At what share of Se replaced by S does GeSnSe4 (single layer) reach a band gap of 0.31 eV, within 0.01 eV? I worked it out with PBE+D3(BJ) calculations in PySCF. The structures were relaxed beforehand with PBEsol, not with the method used for these values. For this I'm restricted to runs at 0, 25, 62.5, 87.5 and 100 %.

First I tried 87.5 %. That gives 0.89 eV. This is above the target, but one run isn't enough to know where to go, so the second run was at 100 %, giving 1.04 eV.

A straight line through the last two runs reaches the target at about 39 %. The nearest setting I can use is 25 %, which gives 0.31 eV. That falls inside the tolerance, and the search took three runs in total.